# Selecting among crystals that contain zinc by their band gap

The aim is to find, among 11 crystals that contain zinc, a crystal whose band gap is 3.7 eV to within 0.1 eV. Candidates were calculated one after another using PBE0@PBE in GPAW 26.7.0. The crystal structures used here had previously been relaxed with PBEsol. Each candidate is listed below together with its known mean atomic mass.

```
candidate  structure  mean atomic mass (u)
Zn2PI            R3m                 72.16
ZnCdTe2         P3m1                108.25
MgZn3O4           Cm                 35.56
MgZn2CdS4       P3m1                 49.46
MgZnO2         P-6m2                 30.42
ZnCdSiTe4        I-4                102.33
ZnCd2S3           C2                 64.40
ZnCd2S3        I-4m2                 64.40
Zn3TeSeS        P3m1                 72.46
Zn4Te3Se       P-43m                 90.41
MgZn5O6           R3                 37.27
```

The selection is guided by earlier results for crystals that contain zinc: in these, a higher mean atomic mass mostly goes with a smaller band gap.

The value obtained for ZnCdSiTe4, the starting candidate, is 2.8 eV.

To raise the result, a candidate with a lower mean atomic mass is needed. ZnCd2S3 (C2), at 64.40 u, gives 3.1 eV.

The next candidate is MgZn5O6, selected for its lower mean atomic mass of 37.27 u, since the previous value was too low. Its result is 3.7 eV.

Since the value is within the tolerance, this crystal is identified as the one sought, and no further candidates need to be examined.